The task was to find the pressure at which the change in volume per atom of HfTe2 (CdI2 type) reached -9.460 %, within 0.500 %. This was answered with calculations using LDA in Quantum ESPRESSO. Runs were limited to 2, 4, 6 and 8 GPa, and the answer was sought among these settings only.

Starting at 4 GPa, the calculation returned -7.734 %. This came out too high, but one run alone did not show the direction, so a second run followed at 2 GPa, giving -4.452 %.

The result moved further from the target, so the search switched direction to 6 GPa, giving -10.422 %. The search ended without a match. Between 4 GPa and 6 GPa, which are neighbours among the available settings, the result crossed -9.460 %, yet neither value was close enough. Of the two, 6 GPa was closer with -10.422 %. Interpolating linearly gave an estimate of about 5.3 GPa.